# Dependence of the mean nearest-neighbour distance of Cu2ClF (P4/mmm) on pressure

This section determines the pressure required for Cu2ClF (P4/mmm) to reach a mean nearest-neighbour distance of 2.2274 Å within 0.0006 Å. All runs were performed in Quantum ESPRESSO at the PBEsol level. Of all conceivable settings, runs are possible only at 0, 2, 4 and 8 GPa.

At 4 GPa, the first calculation yielded 2.2243 Å. Because pressure usually brings the atoms closer together, a result that is too low indicates on which side the next setting lies. 0 GPa was therefore run, giving 2.2292 Å.

A linear estimate from the last two results places the target near 1.5 GPa. The closest available setting is 2 GPa, which gave 2.2278 Å. This is within the tolerance of the target, and the search was ended after three runs.